Screening crystals that contain gallium for a target minimum direct gap

One candidate at a time, the minimum direct gap is calculated with PBE in VASP until one of 11 crystals that contain gallium gives 2.005 eV within 0.080 eV.

Mean nearest-neighbour distance of each candidate, from earlier calculations:

| candidate | structure | mean nearest-neighbour distance (Å) |
|---|---|---|
| AlGaB2N4 | P3m1 | 1.6554 |
| Ga2SiGeO7 | Cm | 1.7287 |
| Lu2AlGa2N5 | I4mm | 2.0386 |
| YGaN2 | P-4m2 | 2.0910 |
| Al2GaInSb4 | Cm | 2.7105 |
| Ga2InP3 | P3m1 | 2.4098 |
| Ga2Ge2O7 | Fd-3m | 1.9353 |
| AlGa2In3P6 | P3m1 | 2.4538 |
| Sc2AlGaN4 | P2/m | 2.1449 |
| Li2GaInO4 | P-6m2 | 1.8671 |
| ScGaCu2O4 | P2/m | 1.9091 |

For crystals that contain gallium, mean nearest-neighbour distance and minimum direct gap have mostly moved in opposite directions in earlier results: a larger mean nearest-neighbour distance, a smaller minimum direct gap. Candidates are picked accordingly.

First run on Ga2InP3: 0.780 eV. A smaller mean nearest-neighbour distance should raise the result. Candidate Lu2AlGa2N5 (2.0386 Å) gives 0.638 eV. Contrary to the expected trend, Lu2AlGa2N5 ends up further from the target. The mean nearest-neighbour distance does not account for everything. Since the value is below the target, AlGaB2N4 follows, with its smaller mean nearest-neighbour distance of 1.6554 Å. It gives 3.651 eV. Straight-line estimate: mean nearest-neighbour distance 1.8647 Å. Next: Li2GaInO4, at 1.8671 Å. Result 2.010 eV. This crystal meets the target within tolerance, found after four runs. End of search.